**Finding a given bulk modulus among crystals of three elements**

Calculations with optB88-vdW in SIESTA are used, one candidate at a time, to find which of 10 crystals of three elements reaches a bulk modulus of 149.7 GPa, allowing 9.0 GPa.

Values of the mean nearest-neighbour distance from earlier calculations are available for all candidates and are shown below.

| candidate | structure | mean nearest-neighbour distance (Å) |
|---|---|---|
| ZrHfN2 | P4/mmm | 2.2887 |
| BaAgAs | P-6m2 | 2.9512 |
| LiBiCl4 | C2/m | 2.6356 |
| ZrTiN2 | P4/mmm | 2.2220 |
| ZnCd3O4 | Pm-3m | 2.3256 |
| Mg3ZnO4 | R-3m | 2.1284 |
| MoTeSe | P-6m2 | 2.6757 |
| WMoO4 | P-6m2 | 2.0518 |
| Ca3SnO | Pm-3m | 2.6071 |
| AgBiCl4 | C2/m | 2.7518 |

Earlier results for crystals of three elements show that those with a larger mean nearest-neighbour distance mostly have a lower bulk modulus, and this guides the choice of candidates.

1. The search opens with AgBiCl4, for which the result is 26.4 GPa.
2. That is too low, so a crystal with a smaller mean nearest-neighbour distance is chosen next: ZnCd3O4, whose mean nearest-neighbour distance is 2.3256 Å. It gives 155.0 GPa.

The value is close enough to the target of 149.7 GPa, so the search ends with this crystal.